**Screening films with (110) faces by ionisation energy**

To find which of 17 films with (110) faces reaches an ionisation energy of 6.64 eV within 0.20 eV, calculations with HSE06 in VASP are made candidate by candidate. Structural relaxation preceded these calculations and was done with r2SCAN.

Listed below is the band gap of each candidate, taken from earlier calculations.

| candidate | crystal structure | film | band gap (eV) |
|---|---|---|---|
| SnPbTe2(110) | P4/mmm | 6.4 Å | 1.251 |
| SnSiO4(110) | C222_1 | 15.4 Å | 4.409 |
| ScAsO4(110) | I4_1/amd | 7.1 Å | 5.216 |
| Ca2AuBi(110) | Heusler | 5.3 Å | 0.498 |
| NbN(110) | I4_1md | 7.1 Å | 0.544 |
| InAgSe2(110) | I-42d | 8.6 Å | 1.986 |
| HgTe(110) | zinc blende | 6.9 Å | 1.373 |
| YPtSb(110) | half-Heusler | 4.6 Å | 0.526 |
| In2SbAs(110) | I-42d | 11.2 Å | 1.183 |
| YN(110) | rock salt | 8.6 Å | 0.740 |
| BSi2As(110) | I-42d | 3.6 Å | 0.729 |
| Mg2C(110) | antifluorite | 15.3 Å | 1.316 |
| GaSb(110) | zinc blende | 6.5 Å | 0.673 |
| InSb(110) | zinc blende | 9.4 Å | 1.359 |
| AlN(110) | zinc blende | 6.2 Å | 3.753 |
| HgCdTe2(110) | Pmc2_1 | 8.0 Å | 1.685 |
| ZnSnAs2(110) | I-42d | 8.3 Å | 1.077 |

Among films with (110) faces, a larger band gap has mostly gone with a higher ionisation energy in earlier results, and this guides the search.

The search starts with HgTe(110), which gives 5.33 eV. With the result below the target, InAgSe2(110) is chosen for its larger band gap of 1.986 eV. It gives 6.26 eV. That is too low, so a crystal with a larger band gap comes next: SnSiO4(110), whose band gap is 4.409 eV. It gives 9.55 eV. Since the result is too high, the next candidate has a smaller band gap. This is AlN(110), at 3.753 eV, and it gives 6.55 eV. Since this is within the tolerance of the target value, this crystal is the one that was looked for, found after four runs.